At which biaxial strain in the (0001) plane does the volume per atom of MgNi2O3 (P-3m1) reach 9.34 Å³, within 0.02 Å³? I answer this with PET-OMat-S calculations in UPET 0.3.1. Keep in mind that the calculations cover just -3, -2, -1 and 0 %. Values in between were not computed.

Starting at 0 %, I obtain 9.47 Å³. With the value too high, I look at what we know: stretching a crystal usually gives it more volume. This points me to -2 %, and that run gives 9.22 Å³. According to a linear estimate from the last two runs, about -1.0 % should hit the target. The nearest available choice is -1 %. It yields 9.35 Å³. This meets the target of 9.34 Å³ within the tolerance, and the search stops.